My aim was a crystal with a maximum gap near the Fermi level of 0.60 eV, within 0.05 eV, chosen from 13 point defects in crystals that contain calcium. I calculated each candidate's maximum gap near the Fermi level in turn with r2SCAN in the unnamed plane-wave code.

Earlier calculations already give the distance to the site's neighbours of each candidate, and I have collected them in the table below.

```
candidate  crystal structure                      defect  mean distance to neighbours (Å)
SrCaSb                I4/mmm  Sn-doped, cell of 30 atoms                            3.394
CaZn3O4                  R3m                       25% F                            2.167
Ca2CdHgS4               P3m1  As-doped, cell of 32 atoms                            2.733
RbCa2AsSe              I-4m2   P-doped, cell of 25 atoms                            2.766
CaV2O5                  Pmmn                    12.5% Nb                            1.779
CaCO3                   R-3c   F-doped, cell of 40 atoms                            1.528
Ca2NiN2               I4/mmm  As-doped, cell of 30 atoms                            2.135
CaP                    P-62m  Sb-doped, cell of 72 atoms                            2.578
Ca2In2O5                Ima2  Ge-doped, cell of 36 atoms                            1.794
Ca3GeS                  Pnma                       25% N                            2.465
CaC2                    C2/m  Ge-doped, cell of 72 atoms                            1.738
Ca3GeO                  Imma  Sb-doped, cell of 30 atoms                            3.391
CaTiGeO5                C2/c   V-doped, cell of 32 atoms                            1.948
```

Earlier results offer a useful hint for point defects in crystals that contain calcium. Those with a larger distance to the site's neighbours mostly have a smaller maximum gap near the Fermi level, so I chose with that in mind.

The first candidate is Ca3GeS with 25% N, and its maximum gap near the Fermi level comes out as 0.97 eV. The result is above the target, so I picked As-doped Ca2CdHgS4, whose distance to the site's neighbours is larger at 2.733 Å. It gives 0.46 eV. Fitting a straight line to the last two results suggests a distance to the site's neighbours of about 2.659 Å. The nearest remaining candidate, Sb-doped CaP with 2.578 Å, gives 0.57 eV. So this is the crystal the search was meant to find.